Here I look among 12 films that contain antimony for one with an electron affinity of 4.568 eV within 0.080 eV, calculating each candidate in turn with PBEsol in Quantum ESPRESSO. The table below shows the mean nearest-neighbour distance for every candidate, taken from earlier calculations.

```
candidate         crystal structure    film  mean nearest-neighbour distance (Å)
ZnSb2O6(100)               P4_2/mnm   7.0 Å                                 1.96
Al3SbAs2(010)                  Imm2  12.4 Å                                 2.49
KCdSb(100)                   P4/nmm  11.9 Å                                 3.07
In2SbAs(010)                     Cm   6.7 Å                                 2.68
Al2BSbAs2(100)                 Imm2   7.8 Å                                 2.23
In2SbP(11-20)                   R3m   4.4 Å                                 2.57
Ca2SbCl(11-20)                 P3m1  11.4 Å                                 2.82
Ba2AgSb(110)                Heusler   8.7 Å                                 3.47
BaTaSbO6(11-20)                P312   8.1 Å                                 2.01
Na6BiSb(11-20)                P-6m2  13.4 Å                                 3.08
B5Sb2AsP2(11-20)                R3m   6.9 Å                                 2.00
ZnSnSb2(110)                  I-42d   8.9 Å                                 2.67
```

I choose using a trend from earlier results for films that contain antimony: where the mean nearest-neighbour distance is larger, the electron affinity is mostly smaller.

1. I begin with B5Sb2AsP2(11-20) and get an electron affinity of 4.824 eV.
2. The value is too high, so the next candidate is BaTaSbO6(11-20), with a larger mean nearest-neighbour distance of 2.01 Å. It yields 4.886 eV.
3. This is against the rule of thumb: BaTaSbO6(11-20) lies further from the target. Other factors besides the mean nearest-neighbour distance matter, so I keep searching. To bring the value down I need a larger mean nearest-neighbour distance, so I calculate Al2BSbAs2(100) (2.23 Å) and find 4.579 eV.

This is the crystal I was looking for, found after three runs.